The aim is to find, among 9 crystals that contain tantalum, one with a shear modulus of 107.8 GPa, to within 3.0 GPa. Candidates are calculated one after another with PET-OMAD-S, using UPET.

From previous calculations, the mean nearest-neighbour distances of the candidates are:

| candidate | structure | mean nearest-neighbour distance (Å) |
|---|---|---|
| Sc2TaNbN4 | P-6m2 | 2.1920 |
| TaNb3N4 | P-6m2 | 2.2063 |
| TaP | I4_1md | 2.5098 |
| TaNb2WO8 | Cmm2 | 2.0025 |
| TaNbAl6 | C2/m | 2.7026 |
| TaNb3BiAsP2 | Pm | 2.5718 |
| Ta2MoS8 | Cmmm | 2.3172 |
| TaReWP3 | Cm | 2.4331 |
| Ta3Nb2C5 | C2/m | 2.2094 |

For crystals that contain tantalum, earlier results suggest that mean nearest-neighbour distance and shear modulus move in opposite directions: a larger mean nearest-neighbour distance usually means a lower shear modulus. This is how the candidates are chosen. The search begins with TaNbAl6, whose shear modulus is 85.7 GPa. Since the value lies below the target, we take TaP, whose mean nearest-neighbour distance is smaller at 2.5098 Å. Its result is 108.6 GPa. This crystal is the one that was looked for, so the search stops here.